## Finding a suitable band gap among crystals of space group R32

I wanted to find out which of 12 crystals of space group R32 had a band gap of 2.2 eV, within 0.1 eV. The candidates were calculated one at a time with PBE in VASP.

For each candidate, the mean nearest-neighbour distance was known from earlier calculations. The values were as follows.

| candidate | mean nearest-neighbour distance (Å) |
|---|---|
| Ta2NbN3 | 2.232 |
| KLiNb2O6 | 2.091 |
| ZrIn2SnO6 | 2.099 |
| CaZrFe2O6 | 2.004 |
| Au5Sb | 2.911 |
| RbLiNb2O6 | 2.126 |
| LiTaO3 | 1.953 |
| VInO3 | 2.057 |
| SrLa2SnO6 | 2.173 |
| RbCd2BO3F2 | 1.911 |
| NaLiNb2O6 | 2.035 |
| SrHfAl2O6 | 1.972 |

Earlier results showed a trend for crystals of space group R32: those with a larger mean nearest-neighbour distance mostly had a smaller band gap. This guided which candidate was tried. The first calculation was for CaZrFe2O6, and the result was 0.8 eV. Since the result was below the target, I moved to a smaller mean nearest-neighbour distance and took RbCd2BO3F2 (1.911 Å). This gave 2.2 eV. Since this was close enough to 2.2 eV, this crystal was the one looked for and the search ended after two runs.